## Locating a target elastic constant C11 within a set of crystals that contain calcium

The aim was to identify, among 14 crystals that contain calcium, a crystal whose elastic constant C11 is 41.7 GPa to within 9.0 GPa, with each candidate calculated in turn by PBE in CP2K 2026.2.

Earlier calculations provide the mean nearest-neighbour distance for every candidate, as summarized below.

| candidate | structure | mean nearest-neighbour distance (Å) |
|---|---|---|
| Ca2NF | P-3m1 | 2.4637 |
| Ca3GeN | Pm-3m | 2.6292 |
| Ca3Se2S | P-6m2 | 2.9518 |
| CaH2 | fluorite | 2.3265 |
| CaAs2O6 | P-31m | 1.9398 |
| CaNbO3 | cubic perovskite | 2.1795 |
| CaC2 | I4/mmm | 1.6902 |
| CaZnAsI | R3m | 2.8009 |
| CaSnO3 | cubic perovskite | 2.2080 |
| Ca2PbBr6 | P-3m1 | 3.1014 |
| CaZrSeO2 | P4/mmm | 2.3777 |
| CaPt2 | cubic Laves | 2.8830 |
| CaHfS3 | R32 | 2.5974 |
| CaWO4 | I4_1/amd | 1.8842 |

Since earlier results for crystals that contain calcium show that a larger mean nearest-neighbour distance mostly goes with a lower elastic constant C11, the candidates are chosen with this in mind.

A first calculation for CaC2 gives 98.1 GPa. As the result is too high, CaWO4 was taken next because of its larger mean nearest-neighbour distance, 1.8842 Å, and it gives 135.4 GPa. The value for CaWO4 departs further from the target, against the expected trend, so the mean nearest-neighbour distance is evidently not the only factor. With the result above the target, we turned to CaH2, whose mean nearest-neighbour distance of 2.3265 Å is larger, and found 92.8 GPa. A linear estimate from the last two results places the target near a mean nearest-neighbour distance of 2.8571 Å. The closest remaining candidate is CaPt2, with 2.8830 Å. It gives 196.1 GPa. This result for CaPt2 goes against the rule of thumb, moving away from the target, and so the mean nearest-neighbour distance cannot be all that matters. Being too high, this led us to a candidate with a larger mean nearest-neighbour distance, namely Ca2PbBr6 (3.1014 Å), for which the calculation gives 41.8 GPa. This crystal is therefore the one that was looked for, and the search ends after five runs.